We search 15 nitrogen-doped crystals for one with a substitution energy of -1.4 eV within 0.3 eV, calculating substitution energy with SevenNet-l3i5 in SevenNet for one candidate at a time.

From earlier calculations, the candidates have the following changes in volume per atom:

```
candidate,crystal structure,defect,change in volume (%)
Mg2Zn2Se3S,P3m1,"N-doped, cell of 32 atoms",-2.296
Zn4SO3,P-43m,"N-doped, cell of 32 atoms",-0.059
ScAlO3,R32,"N-doped, cell of 40 atoms",0.472
Ba2Nb5O9,P4/mmm,"N-doped, cell of 32 atoms",0.035
GeC,rock salt,"N-doped, cell of 32 atoms",-0.224
Ti3O,P-31c,"N-doped, cell of 48 atoms",0.338
PtS,P4_2/mmc,"N-doped, −1% biaxial strain in the (001) plane, cell of 32 atoms",-0.760
SrPd3O4,Pm-3n,"N-doped, cell of 32 atoms",-0.218
LuGaIn2O6,R3,"N-doped, cell of 40 atoms",0.412
ZrTa6C7,R-3m,"N-doped, cell of 42 atoms",-0.276
Mo2C,P-31m,"N-doped, cell of 27 atoms",-0.075
AlGaO3,R32,"N-doped, cell of 40 atoms",0.619
MgZnO2,R-3m,"N-doped, +2.4% biaxial strain in the (0001) plane, cell of 28 atoms",-0.007
Ba3ZrTi2O9,Cmm2,"N-doped, cell of 30 atoms",0.452
Zr2InC,P6_3/mmc,"N-doped, cell of 32 atoms",-0.850
```

Candidates are ordered using a trend found earlier for nitrogen-doped crystals, in which a larger change in volume per atom mostly goes with a higher substitution energy.

The first candidate, N-doped LuGaIn2O6, gives a substitution energy of 4.5 eV. The next candidate, N-doped Zr2InC, has a smaller change in volume per atom of -0.850 %, chosen because the last result was too high. Its result is -1.5 eV. This is the crystal that was sought, and the search ends.